Using VASP with PBE, we screen 14 crystals of space group P4/mmm one by one for a formation energy of -2.9611 eV/atom within 0.1000 eV/atom. The mean nearest-neighbour distance of each candidate is known from earlier calculations, as listed below.

```
candidate   mean nearest-neighbour distance (Å)
AlNi                                      2.505
ScAuTe2                                   3.118
Ca2NbAlO6                                 2.053
Ba2TiPbO6                                 2.207
RbLaSn2O6                                 2.222
Ba3Ti2RuO9                                2.168
Ca2TiPbO6                                 2.133
MnIn2Ni                                   2.766
Fe4Co3Pt                                  2.467
FePd                                      2.687
K5Br2N                                    3.159
Ba2TaAlO6                                 2.153
Rb2ScTa2O8                                2.267
SrMgH4                                    2.241
```

Earlier results show that crystals of space group P4/mmm with a larger mean nearest-neighbour distance mostly have a higher formation energy. The selection follows this trend.

The first candidate, RbLaSn2O6, gives -2.0883 eV/atom. This is too high, so a crystal with a smaller mean nearest-neighbour distance follows: Ca2NbAlO6 (2.053 Å), giving -2.9439 eV/atom. With this result, the crystal matching -2.9611 eV/atom is found.